Task: among 9 crystals of space group P3m1, find one with an effective electron mass of 0.11 mₑ (tolerance 0.02 mₑ). Method: r2SCAN, in VASP, one candidate per run. Values of minimum direct gap from earlier calculations are as follows.

| candidate | minimum direct gap (eV) |
|---|---|
| MgZn8CdSe10 | 1.54 |
| Mg3Zn2CdSe6 | 1.83 |
| NaAgCl2 | 2.55 |
| Cd3TeSeS | 0.42 |
| HgPbSe2 | 0.81 |
| CsLiSO | 1.27 |
| ScAl2GaN4 | 3.39 |
| AlGaTlP3 | 0.90 |
| Al2Ga3BN6 | 3.28 |

Trend for crystals of space group P3m1 from earlier results: larger minimum direct gap, mostly larger effective electron mass. The candidates are chosen accordingly.

For CsLiSO, the first candidate, the effective electron mass is 0.68 mₑ. Too high, so a crystal with a smaller minimum direct gap is next: Cd3TeSeS, with minimum direct gap 0.42 eV. It gives 0.10 mₑ. Cd3TeSeS meets the target with 0.10 mₑ, after two runs.